There are 12 crystals of three elements to choose from, and the goal is a band gap of 5.779 eV within 0.300 eV. Candidates are calculated in turn with DD-RSH-CAM in VASP 6.6.1. All geometries come from an earlier relaxation with r2SCAN. For each candidate the mean atomic mass is already available, as listed here.

```
candidate  structure  mean atomic mass (u)
CaMoO4        I4_1/a                    33
ScAlO3           R3c                    24
AlGa3Sb4        Amm2                    90
Ge2PN3          P2_1                    36
Ga3AlAs4        Amm2                    67
Sc3GaN4         R-3m                    33
MgZnSe2          R3m                    62
LiBiTe2         R-3m                   118
MgAl2O4       spinel                    20
MgV2O6          C2/m                    25
MgSiP2         I-42d                    29
CaCdF4        P4/mmm                    38
```

The choice follows a trend seen in earlier results for crystals of three elements: those with a higher mean atomic mass mostly have a smaller band gap.

I started with Ga3AlAs4 and got a band gap of 1.655 eV. Since the value falls short, a candidate with a lower mean atomic mass comes next. That is MgSiP2 (29 u), which gives 2.144 eV. To bring the value up, the next candidate has a lower mean atomic mass: MgAl2O4 (20 u). The result is 9.284 eV. Drawing a straight line through the last two results gives a mean atomic mass of roughly 24 u. The closest remaining match is ScAlO3 at 24 u, with a result of 8.346 eV. The last result lies above the target. Going to a higher mean atomic mass, the choice is MgV2O6 with 25 u, giving 5.668 eV. With this result inside the tolerance, the search is complete after five runs.